Among 12 crystals of four elements, we searched for one with a density of 9.83 g/cm³ to within 0.30 g/cm³. Each candidate was calculated in turn with PBEsol as implemented in VASP 6.6.1.

The following table lists the mean atomic mass, which is known for every candidate.

```
candidate,structure,mean atomic mass (u)
Ca3BiPO8,R3m,37.55
BaCaHf2O6,Amm2,63.04
Li2AlGaO4,Pmn2_1,21.82
Ca2TiTaO6,Fm-3m,40.50
AlGa4InP6,R3,50.54
AlInAu2O4,R-3m,74.97
Fe9NiPdPt,Amm2,71.90
CoNi5Si2Ge,Amm2,53.47
La3Fe4Ir4B6,Fmm2,86.70
Ta2NiPtSi2,P2_1/m,111.97
AlGa6InN8,Cm,42.01
Co3Sn2SeS,R3m,75.04
```

The search is guided by a trend seen in earlier results for crystals of four elements. In these, a higher mean atomic mass is mostly accompanied by a higher density.

We started with Ta2NiPtSi2, which gave 13.26 g/cm³. To lower the result, the next candidate needed a lower mean atomic mass. La3Fe4Ir4B6, with 86.70 u, gave 11.21 g/cm³. A linear estimate based on the last two results points to a mean atomic mass of about 69.69 u. The next candidate was therefore Fe9NiPdPt, at 71.90 u, which gave 10.01 g/cm³. It is therefore the crystal that was looked for. The search required three runs.